A minimum direct gap of 1.333 eV, within 0.100 eV, is the target for a search among 13 crystals that contain selenium. Each candidate is calculated in turn with r2SCAN in the unnamed plane-wave code.

The mean atomic mass is already known for each candidate and is listed below.

<table>
<tr><th>candidate</th><th>structure</th><th>mean atomic mass (u)</th></tr>
<tr><td>ZnAl2Se4</td><td>I-42m</td><td>62</td></tr>
<tr><td>Zn5Se4S</td><td>R3m</td><td>67</td></tr>
<tr><td>CaSe</td><td>rock salt</td><td>60</td></tr>
<tr><td>Mg3Zn2Hg3Se8</td><td>Cmm2</td><td>90</td></tr>
<tr><td>Nb2Pd3Se8</td><td>Pbam</td><td>87</td></tr>
<tr><td>ZnHgSe2</td><td>Pmn2_1</td><td>106</td></tr>
<tr><td>Sn4Se7S</td><td>C2</td><td>88</td></tr>
<tr><td>Zn5HgSe2S4</td><td>Cm</td><td>68</td></tr>
<tr><td>Li2CdSiSe4</td><td>I-4</td><td>59</td></tr>
<tr><td>ZrHf2SnSe8</td><td>I-42m</td><td>100</td></tr>
<tr><td>InAgSe2</td><td>I-42d</td><td>95</td></tr>
<tr><td>Li3AlGa2Se3S3</td><td>Cm</td><td>43</td></tr>
<tr><td>LiAlCo4Se8</td><td>F-43m</td><td>64</td></tr>
</table>

The choice is guided by earlier results for crystals that contain selenium, in which a higher mean atomic mass mostly came with a smaller minimum direct gap. The first candidate is ZrHf2SnSe8, with a calculated minimum direct gap of 1.070 eV. As the last value lies below the target, InAgSe2, with a lower mean atomic mass of 95 u, follows. It yields 0.394 eV. For InAgSe2, the result departs from the target, against the expected tendency. This shows that more than the mean atomic mass is involved. The search proceeds. With the result too low, Zn5HgSe2S4 is calculated next, as its mean atomic mass of 68 u is lower. The value obtained is 1.373 eV. This crystal is therefore the one sought, and the search ends after three runs.